The aim here is to find the share of N replaced by As at which the longitudinal speed of sound of AlN (wurtzite) reaches 6.564 km/s, to within 0.200 km/s. This was done with calculations using PET-OMAD-S in UPET. Because the available runs cover just 0, 16.7, 66.7, 83.3 and 100 %, the question can only be answered to the resolution of these settings.

Starting at 100 % gives a value of 5.636 km/s. The first run used the setting at one end of the available range, and the value it gave was too low. This meant that only the settings on one side of it were left to try, so the next run used 83.3 %, which gave 5.967 km/s.

A straight line through the last two runs reaches the target at about 53 %. The nearest available setting is 66.7 %, which gives 6.482 km/s. This is within the tolerance, so the search ended here.